**Searching crystals of space group P3m1 for a wanted maximum zone-centre phonon frequency without LO shift**

Here we search among crystals. There are 13 crystals of space group P3m1 to choose from. We want a maximum zone-centre phonon frequency without LO shift of 430 cm⁻¹ (within 30 cm⁻¹). Each calculation uses CP2K with LDA and covers one candidate.

Earlier calculations give the mean nearest-neighbour distance of each candidate. They are listed below.

```
candidate   mean nearest-neighbour distance (Å)
B2PN                                       1.68
Ge2SnTe2Se                                 2.83
Al2PN                                      2.01
AgSbI4                                     3.02
GaInSeS                                    2.48
Ga2PN                                      2.05
ZrTiS4                                     2.46
ScAlAs2                                    2.48
AsTeI                                      2.86
B2TeC                                      1.79
AlGaInP3                                   2.37
ScAlN2                                     1.92
Mo2TeSe3                                   2.55
```

Among crystals of space group P3m1, a larger mean nearest-neighbour distance mostly goes with a lower maximum zone-centre phonon frequency without LO shift. This guides our choice.

First up: AgSbI4. We get a maximum zone-centre phonon frequency without LO shift of 168 cm⁻¹. Since the value is too low, a crystal with a smaller mean nearest-neighbour distance is chosen next. This is Mo2TeSe3, with 2.55 Å, and it gives 348 cm⁻¹. A linear estimate gives a mean nearest-neighbour distance of about 2.34 Å. We choose AlGaInP3, whose mean nearest-neighbour distance of 2.37 Å is the closest remaining. The calculation gives 444 cm⁻¹. This crystal meets the target, 430 cm⁻¹, and we stop after three runs.